# Formation energy as the selection criterion among crystals of three elements

This search looked for a formation energy of -2.22 eV/atom, within 0.10 eV/atom, among 11 crystals of three elements. The formation energy was computed candidate by candidate with r2SCAN in VASP.

Each candidate's mean nearest-neighbour distance, as obtained in earlier calculations, is given in the following table.

```
candidate,structure,mean nearest-neighbour distance (Å)
Na3TaS4,I-43m,2.523
Li2AgPb,F-43m,2.897
HfGaAu,half-Heusler,2.690
SnSiO4,I4_1md,1.808
Si3GeO8,Fmm2,1.613
ZnFe6Si,R-3m,2.436
LiNbN2,R-3m,2.140
NbSi3C4,Cmmm,2.042
K2SnF6,Fm-3m,2.197
Nb3WO8,P2/m,1.994
GeSiO3,cubic perovskite,1.937
```

For crystals of three elements, earlier results indicated that the formation energy was mostly higher when the mean nearest-neighbour distance was larger. Candidates were picked on that basis.

The first candidate was GeSiO3, with a calculated formation energy of -1.82 eV/atom.

Too high. A smaller mean nearest-neighbour distance was sought, and SnSiO4, at 1.808 Å, gave -2.27 eV/atom.

With this result inside the tolerance, the crystal was identified and no further candidates were examined. The search used two runs.